The question is which of 9 crystals of space group R3m has a minimum direct gap of 0.34 eV, within 0.07 eV. The minimum direct gap is calculated for one candidate at a time with LDA in PySCF 2.15.1. The crystal structures had been relaxed beforehand with r2SCAN+D3(BJ). Already known for all candidates is the mean atomic mass. It appears in the table.

| candidate | mean atomic mass (u) |
|---|---|
| Bi2Sb2Te5Se | 138 |
| Bi2Te2Se | 150 |
| Sb2Te2Se | 116 |
| WS2 | 83 |
| MoTeS | 85 |
| InSbSe3 | 95 |
| BiSbTe3 | 143 |
| SiP | 30 |
| Sb2TeSeS | 96 |

The choice of candidate follows a rule for crystals of space group R3m. In earlier results, a higher mean atomic mass mostly came with a smaller minimum direct gap. For Sb2TeSeS, the first candidate, the minimum direct gap is 0.57 eV. The value is too high. The search moves to a higher mean atomic mass. For Sb2Te2Se, with 116 u, the result is 0.37 eV. This result meets the target of 0.34 eV. The search ends with this crystal.